**A target elastic constant C12 among crystals of space group P3m1**

The task: find, among 13 crystals of space group P3m1, a crystal whose elastic constant C12 is 146.98 GPa within 4.00 GPa. We run PBEsol in the unnamed plane-wave code, one candidate at a time.

Earlier calculations give the mean nearest-neighbour distance of each candidate. The table below lists them.

```
candidate    mean nearest-neighbour distance (Å)
HfWN                                      2.1499
Ga2AsN                                    2.1136
MgHgS2                                    2.4784
B2AsN                                     1.7191
Si5SnC6                                   1.8965
Ga3InSb2As2                               2.5569
Ta3NbN2                                   2.1537
HfTi3Al2C2                                2.3106
In6Sb2AsP3                                2.6070
NiCuRu2                                   2.5163
TiNbN                                     2.1035
Zn5HgTe5S                                 2.5701
AlGaSbP                                   2.4386
```

Earlier results for crystals of space group P3m1 show that those with a larger mean nearest-neighbour distance mostly have a lower elastic constant C12. We use this to choose the next candidate.

The first candidate is In6Sb2AsP3, and its elastic constant C12 comes out as 39.90 GPa. Since that is too low, we choose TiNbN, with a smaller mean nearest-neighbour distance of 2.1035 Å, and obtain 145.98 GPa. That matches the target 146.98 GPa within the tolerance, so this is the crystal we wanted.